We want the pressure at which the minimum optical phonon frequency of Cu (hcp) comes to 115.24 cm⁻¹, give or take 0.50 cm⁻¹. Calculations with PBEsol in VASP 6.6.1 should tell us. Keep in mind that the calculations can only be done at 0, 3, 6 and 9 GPa.

Our first run is at 0 GPa. It comes out at 111.73 cm⁻¹.

The starting run used an end-of-range setting, and the result undershot. Only one side is left to try, so 6 GPa comes next, with a result of 118.58 cm⁻¹.

The straight line through the two most recent runs hits the target around 3.1 GPa. At 3 GPa, the nearest available setting, we get 115.06 cm⁻¹.

Good enough: it is inside the tolerance band around 115.24 cm⁻¹, so no further runs are needed.